# Lattice parameter c of AlBPN (P3m1) as a function of pressure

The aim is to find the pressure at which AlBPN (P3m1) has a lattice parameter c of 5.2826 Å within 0.0040 Å, using PBEsol calculations in GPAW. Runs are available only at 0, 2, 4 and 8 GPa.

A first calculation at 8 GPa yields 5.2351 Å. The last result is too low. Given that pressure usually shortens the lattice parameters, the search continues with 4 GPa. The result there is 5.2704 Å. The last two results, joined by a straight line, point to about 2.6 GPa. We run the nearest available setting, 2 GPa, and obtain 5.2894 Å. The search ends without a match. Results for 2 GPa and 4 GPa, adjacent settings, lie on either side of 5.2826 Å, both outside the tolerance. The nearest is 2 GPa at 5.2894 Å. Interpolating linearly gives about 2.7 GPa.